Searching crystals of space group Cm for a crystal with a wanted minimum direct gap

Which of 10 crystals of space group Cm has a minimum direct gap of 1.2 eV, within 0.1 eV? We calculate the minimum direct gap one candidate at a time with LDA in GPAW. All structures had been relaxed with PBEsol before these calculations.

For all candidates, the mean atomic mass is known in advance:

```
candidate    mean atomic mass (u)
GaAl3As4                     56.3
Sc3GaInN5                    38.9
AlGa4InN6                    42.1
YAl3N4                       28.2
Sn2Pb3Te4Se                 144.8
Al4GaInN6                    31.4
Si5Ge3                       44.8
Zn3Sn2Te4Se                 102.3
AlGa2As3                     65.2
GaInO3                       46.5
```

Among crystals of space group Cm, a higher mean atomic mass has mostly gone with a smaller minimum direct gap in earlier results. We use this to pick candidates. The first result, for Zn3Sn2Te4Se, is 0.5 eV. Since the value falls short, we try AlGa2As3, whose mean atomic mass is lower at 65.2 u. It gives 0.6 eV. The value is too low, and AlGa4InN6, having a lower mean atomic mass of 42.1 u, is therefore examined. It gives 1.7 eV. By a linear estimate the target lies at a mean atomic mass of about 52.6 u. GaAl3As4 (56.3 u) is the nearest candidate left and gives 1.2 eV. That matches the target of 1.2 eV, so this is the crystal sought.